We want to find the pressure at which BaCaIN (Pmm2) has a volume per atom of 30.6 Å³, give or take 0.2 Å³. To get there we run PBEsol calculations in VASP 6.6.1. The settings we can run are 0, 1, 2 and 4 GPa, and those are the only ones available to us.

First we try 0 GPa. The result is 32.5 Å³.

The value so far is too high. We know that pressure lowers the volume per atom, so the next setting should be on the side this points to. That is 2 GPa, and it gives 30.6 Å³. That falls within the tolerance, so we are done.